We look for a crystal among 8 crystals of space group P4/mmm that contain oxygen whose minimum direct gap is 0.44 eV, to within 0.10 eV. Candidates are calculated one by one with PBE in CP2K 2026.2.

We already have the formation energy of every candidate from earlier calculations. These values are:

| candidate | formation energy (eV/atom) |
|---|---|
| Ba2Ti3PbO9 | -2.8223 |
| Rb6IClO2 | -1.2647 |
| Ba2Hf3PbO9 | -3.1590 |
| CsHf2InO6 | -2.4527 |
| MgZnO2 | -1.9179 |
| BaCaO2 | -2.5251 |
| Ba2Zr3PbO9 | -3.0125 |
| Sr3Hf2SnO9 | -2.9697 |

In earlier results for crystals of space group P4/mmm that contain oxygen, the minimum direct gap was mostly smaller when the formation energy was higher. The next candidate is chosen with this in mind. The first candidate is Ba2Zr3PbO9, whose minimum direct gap comes out at 3.40 eV. The result lies above the target, so the search moves to a higher formation energy. Rb6IClO2, at -1.2647 eV/atom, gives 0.41 eV. That matches the target of 0.44 eV, so this crystal is the one sought.